### Finding the strain along [11-20] under uniaxial stress that gives V4CN3 (P3m1) the wanted volume per atom

Which strain along [11-20] under uniaxial stress gives V4CN3 (P3m1) a volume per atom of 10.725 Å³, within 0.004 Å³? Calculations with r2SCAN in VASP will tell us. Our options for the calculation are -2.25, -1.5, -0.75 and 0 %. Any answer has to be one of these.

Our first run is at 0 %, and it returns 10.809 Å³.

Here is the reasoning. The value is too high, and stretching a crystal usually gives it more volume. Following that, we pick -1.5 % and get 10.759 Å³.

If the change were linear, the target would be at about -2.52 %. Nearest to that is -2.25 %, and the run there gives 10.727 Å³.

So we are within the tolerance of the target and can stop here.